Which of 10 crystals that contain boron has a band gap of 4.198 eV, within 0.200 eV? The candidates were calculated one at a time with AM05 in SIESTA to answer this. The following table gathers the formation energy of the candidates, taken from earlier calculations.

```
candidate    structure  formation energy (eV/atom)
RbZn2BH2O3         R32                       -1.33
B3Sb2As          I-4m2                        0.29
AlB6As3N4           Cm                       -0.44
RbZn2BCl2O3        R32                       -1.87
GaBSbAs           P3m1                        0.22
Al2In3BP6           Cm                       -0.18
LaB2ClO4           P-1                       -2.75
AlB6P3N4            Cm                       -0.62
Ga2BN3              R3                       -0.70
B4PN3            P-43m                       -0.77
```

Earlier results for crystals that contain boron show that those with a higher formation energy mostly have a smaller band gap, and this guided the choice of candidates.

Starting with AlB6As3N4, the calculation yields 0.000 eV.

The value is too low, which points to a crystal with a lower formation energy, and LaB2ClO4, whose formation energy is -2.75 eV/atom, yields 4.422 eV.

The value is too high, which points to a crystal with a higher formation energy, and RbZn2BCl2O3, whose formation energy is -1.87 eV/atom, yields 4.200 eV.

This is the crystal the search was looking for, so no further candidates were examined.